Here we look for the biaxial strain in the (0001) plane at which the density of MgZnGe2O6 (R3) equals 5.34 g/cm³, within 0.02 g/cm³, based on PBEsol calculations in VASP. Runs are available only at the following settings: 0, +1.5, +3 and +4.5 %.

The first run, at 0 %, gives 5.57 g/cm³. Going to +1.5 % is the natural next step, because the value is too high and stretching a crystal usually lowers its density. The run at +1.5 % gives 5.46 g/cm³. The last two runs, joined by a straight line, give an estimate of about +3.1 %. The next run therefore goes to +3 %, the nearest available setting, giving 5.35 g/cm³. That is within the tolerance, so the search ends here.